## The minimum direct gap of crystals that contain aluminium and a search for a set value

We look for a crystal among 10 crystals that contain aluminium with a minimum direct gap of 2.9 eV. A result within 0.1 eV counts. Each candidate is calculated on its own with SCAN in GPAW. The structures used here come from an earlier relaxation with PBEsol. The mean atomic mass of each candidate is already known. It is listed below.

```
candidate           mean atomic mass (u)
MgZrAl2O6 (P4/mmm)                    27
Al3Ga2As3P2 (Cm)                      51
YAlN2 (P3m1)                          36
ScAl2InN4 (P4mm)                      34
Al2InSbAs2 (P3m1)                     73
AlGa2InO6 (R3)                        38
Al4GaP5 (Imm2)                        33
AlGaInN3 (Imm2)                       42
Al2InAs3 (I-4m2)                      66
Al5Ga2InAs6P2 (Pm)                    56
```

For crystals that contain aluminium, earlier results show that the mean atomic mass and the minimum direct gap mostly move in opposite ways. So a higher mean atomic mass points to a smaller minimum direct gap. I chose candidates with this in mind. We start with Al2InSbAs2. The result is 0.7 eV. Since the result is too low, we look for a lower mean atomic mass. YAlN2 has 36 u. Its result is 2.9 eV. This result is within the tolerance, so the search is over. This is the crystal we wanted.